Screening crystals of four elements for a target mean nearest-neighbour distance

This search looked for a crystal among 9 crystals of four elements whose mean nearest-neighbour distance was 2.0083 Å to within 0.0300 Å. Each candidate was calculated separately with CHGNet 0.3.0 in the chgnet package.

The table below gives the known mean atomic mass of each candidate.

```
candidate,mean atomic mass (u)
NbPbNO2 (P4/mmm),69.2
GaCuAg5Sn (Pmm2),98.9
Sr4MgHf3O10 (I-4m2),59.5
Sr3HfSnO7 (I4mm),56.0
LaTiNO2 (Imma),46.6
Zn2Cd3Hg2Te7 (R3m),125.9
ZnSiB2C (Pmn2_1),25.4
La2TiVO6 (P4/mmm),47.3
Lu2ScAlO6 (I4/m),51.8
```

The choice was guided by earlier results for crystals of four elements: in most of them, a higher mean atomic mass came with a larger mean nearest-neighbour distance.

The search began with Lu2ScAlO6, whose mean nearest-neighbour distance came out as 1.9755 Å.

The value was too low. The search moved to a higher mean atomic mass with Sr4MgHf3O10 (59.5 u), which gave 2.3120 Å.

The last two results, joined by a straight line, suggested a mean atomic mass of about 52.6 u. The next run was therefore for Sr3HfSnO7, at 56.0 u, and gave 2.1902 Å.

Outcome of the search: no match. Following the results and the rule used to choose candidates, the mean atomic mass of the wanted crystal was expected to lie between 51.8 u and 56.0 u. No untried candidate was in that window. The closest value, 1.9755 Å, came from Lu2ScAlO6.